Task: among 13 crystals that contain gallium, find one with a minimum direct gap of 2.7 eV, within 0.2 eV. I compute one candidate at a time, using PBEsol in FLEUR. All structures had been relaxed with r2SCAN first.

Known mean atomic mass for all candidates:

| candidate | structure | mean atomic mass (u) |
|---|---|---|
| AlGa2Sb3 | P3m1 | 89 |
| AlGaIn4N6 | Cm | 53 |
| YSc4GaN6 | P2/m | 35 |
| Ga3Fe | P4_2/mnm | 66 |
| Sc3Ga2InN6 | C2 | 39 |
| ScGa3C3 | P6_3/mmc | 41 |
| YGaP2 | P-4m2 | 55 |
| Y3GaN4 | R-3m | 49 |
| Ga2O3 | Pbcn | 37 |
| Sc3GaO6 | R3 | 30 |
| Ga3AlAs4 | P3m1 | 67 |
| ScGaO3 | Pnma | 33 |
| YGa5N6 | P-3m1 | 43 |

Previous results for crystals that contain gallium link mean atomic mass and minimum direct gap. Those with a higher mean atomic mass mostly have a smaller minimum direct gap, and I choose on that basis.

1. I begin with Ga3AlAs4 and get a minimum direct gap of 0.6 eV.
2. Below target. The next choice is YGa5N6, with a lower mean atomic mass of 43 u, giving 0.8 eV.
3. Too low a result was obtained, and the next candidate, Sc3GaO6, was picked for its lower mean atomic mass of 30 u. Its result is 4.3 eV.
4. That is above the target. Next is ScGa3C3, with a higher mean atomic mass of 41 u. Result: 1.5 eV.
5. That is below the target. Next is ScGaO3, with a lower mean atomic mass of 33 u. Result: 4.3 eV.
6. The result is above the target, so the next pick has a higher mean atomic mass. That is Ga2O3, with 37 u, and it gives 2.6 eV.

This crystal meets the target. Done after six runs.